# Comparing crystals that contain lanthanum against a target formation energy

Calculations with SevenNet-0, run in SevenNet, are made one candidate at a time to find which of 8 crystals that contain lanthanum reaches a formation energy of -0.681 eV/atom, within 0.100 eV/atom. The mean nearest-neighbour distance of each candidate is known from earlier calculations and is listed below.

| candidate | mean nearest-neighbour distance (Å) |
|---|---|
| LaInO (P4/nmm) | 2.634 |
| LaGa2BiO6 (P4/mmm) | 2.114 |
| SrLiLaSn3O9 (P3m1) | 2.125 |
| LaAl2 (cubic Laves) | 3.045 |
| LaPd3 (Cu3Au type) | 2.993 |
| LaAlO3 (R3) | 2.031 |
| NaLaPb2O6 (Amm2) | 2.219 |
| LaYSc2O6 (R32) | 2.139 |

Earlier results indicate that, for crystals that contain lanthanum, the formation energy is mostly higher where the mean nearest-neighbour distance is larger. The choice of candidates follows this pattern.

For NaLaPb2O6, the first candidate, the calculated formation energy is -1.575 eV/atom. Too low. A larger mean nearest-neighbour distance should help, so LaPd3 (2.993 Å) comes next and yields -0.794 eV/atom. The value falls short of the target, so the next choice is LaAl2, whose mean nearest-neighbour distance is larger at 3.045 Å. Its result is -0.516 eV/atom. The search ends here without a match. From the results so far and the rule that guided the search, the wanted crystal should have a mean nearest-neighbour distance between 2.993 Å and 3.045 Å, but none of the untried candidates falls in that range. The closest result came from LaPd3, at -0.794 eV/atom.